Crystals that contain ruthenium selected by their formation energy

Among 10 crystals that contain ruthenium, we search for one whose formation energy equals −1.6041 eV/atom to within 0.0600 eV/atom. Each candidate is calculated in turn with PBE in VASP 6.6.1.

Each candidate's volume per atom is known from earlier calculations. These values are shown below.

| candidate | structure | volume per atom (Å³) |
|---|---|---|
| TaNbMn2Ru4 | R-3m | 14.9 |
| Tm2Fe12Co2Ru3 | R-3m | 13.6 |
| RuSb2 | Pnnm | 21.8 |
| Ca2ZrRuO6 | C2/m | 12.5 |
| LaRu4As12 | Im-3 | 18.7 |
| MgRuO3 | Pnma | 10.2 |
| V3Pd2RuAs3 | Cm | 15.2 |
| Ni3RuSi4 | Pm | 12.6 |
| ScZrRu6C2 | P4/mmm | 13.6 |
| PdRuSiGe | Pmn2_1 | 14.9 |

For crystals that contain ruthenium, earlier results indicate that the formation energy is mostly higher where the volume per atom is larger. This relation helps in choosing which candidate to try.

We begin with Ni3RuSi4, for which the calculation gives −0.5407 eV/atom. This is too high, so a crystal with a smaller volume per atom is chosen next: MgRuO3, with a volume per atom of 10.2 Å³. It gives −1.6177 eV/atom. This crystal is therefore the one being looked for, and the search stops.